**Finding the strain along [010] under uniaxial stress at which SrTi2PbO6 (Pmm2) reaches a chosen minimum direct gap**

We want to know the strain along [010] under uniaxial stress for which the minimum direct gap of SrTi2PbO6 (Pmm2) comes to 2.244 eV within 0.030 eV. Calculations with PBE, carried out in CP2K 2026.2, will tell us. The calculations in this exercise can only be run at the following settings: 0, +1.2, +2.4 and +3.6 %.

The first calculation, at 0 %, yields 2.811 eV. Since the first run already sat at an end of the range and came out too high, the search can only move the other way. +2.4 % gives 2.578 eV. That moved us towards the target without reaching it, so the next run is further on, at +3.6 %. It gives 2.229 eV. This lies within the tolerance of the target, so the search ends here. For an exact value of 2.244 eV, interpolation between the runs gives a setting of about +3.55 %.